What we set out to find was the pressure that brought the longitudinal speed of sound of NbAlRu2 (Heusler) to 6.71 km/s within 0.02 km/s, using PBEsol calculations in VASP 6.6.1. Only the settings 0, 3, 6, 9 and 12 GPa are admissible for the calculations.

At 6 GPa, the starting point, the calculation gave 6.91 km/s. The value so far was too high. One point could not tell us the direction, so a second run at 9 GPa was needed, and it gave 7.01 km/s.

The linear estimate from the last two runs put the target at about 0.0 GPa, so we went to 0 GPa, the nearest available setting. That gave 6.71 km/s. So we had hit the target within the tolerance and stopped.